Question for this entry: at which thickness of a film with (11-20) faces does the electron affinity of BaCaF4 (R-3m) come to 1.036 eV (within 0.008 eV)? I answer it with PBEsol runs in Quantum ESPRESSO. Runs are possible at 4.1, 6.2, 8.3 and 10.3 Å and at no other setting.

I started at 6.2 Å and got 0.927 eV. Too low. With a single point I cannot tell the direction, so I tried 8.3 Å as well and got 0.887 eV. Wrong direction. Next is 4.1 Å, on the other side, which gives 1.034 eV. Good enough: the result is within tolerance, and I made three runs in total.